I am looking for a crystal among 10 crystals that contain silicon whose density is 6.1 g/cm³, within 0.2 g/cm³. Each candidate is calculated in turn with PBEsol in the unnamed plane-wave code.

The following table gives the known mean atomic mass for every candidate.

```
candidate   structure  mean atomic mass (u)
TiNiSi           Pnma                    45
Ti2WSi6          C222                    50
RuSi             Pnma                    65
Zr2TaSiC4        P3m1                    55
Ni3RuSiGe      Pmn2_1                    63
TiSi3O8         P-4m2                    22
HfSi3O8          P3m1                    33
HfSi2Ge3           Cm                    75
Nb2CuAuSi4      P-4m2                    70
TiMo2SiC4        P3m1                    39
```

Among crystals that contain silicon, the mean atomic mass and the density have mostly risen together in earlier results: where the mean atomic mass is higher, the density is usually higher. The search uses this as a guide.

1. Nb2CuAuSi4 is calculated first and gives 8.0 g/cm³.
2. That is too high, so the next candidate should have a lower mean atomic mass: Zr2TaSiC4, with 55 u. It gives 6.5 g/cm³.
3. The last two results, on a straight line, call for a mean atomic mass near 51 u. Ti2WSi6 comes closest with 50 u and gives 6.1 g/cm³.

With this, the crystal that meets the target of 6.1 g/cm³ is found, and the search ends.